### Biaxial strain in the (0001) plane as a control parameter for the volume per atom of InAgO2 (R-3m)

This protocol describes a search for the biaxial strain in the (0001) plane at which the volume per atom of InAgO2 (R-3m) equals 14.795 Å³ within 0.020 Å³. All runs use PBEsol in Quantum ESPRESSO. In this protocol, the allowed settings are fixed to -0.5, 0, +0.5 and +1 %. Intermediate settings cannot be run.

Run 1 is made at 0 %. Result: 14.573 Å³.

Known from physics: stretching a crystal usually gives it more volume. With the current value too low, the search moves to +1 % and obtains 14.782 Å³.

The result is within the tolerance, which completes the search. In total we made two runs.